For WP2 (C2/m), the thickness of a film with (100) faces was sought at which the density of states near the Fermi level equals 0.50 states/eV per atom, within 0.01 states/eV per atom. The answer was obtained from PBEsol calculations in GPAW. The settings at which runs are possible are limited to 3.7, 7.4, 11.1 and 14.8 Å.

The first run, at 3.7 Å, gave 0.58 states/eV per atom. Since the first run already used an extreme setting and its value came out too high, the search could only continue in one direction. The next run was made at 11.1 Å, which gave 0.43 states/eV per atom. Between 3.7 Å and 11.1 Å the target is passed, so the next run was placed at 7.4 Å, which gave 0.50 states/eV per atom. This lies within the tolerance, and the search was stopped after three runs.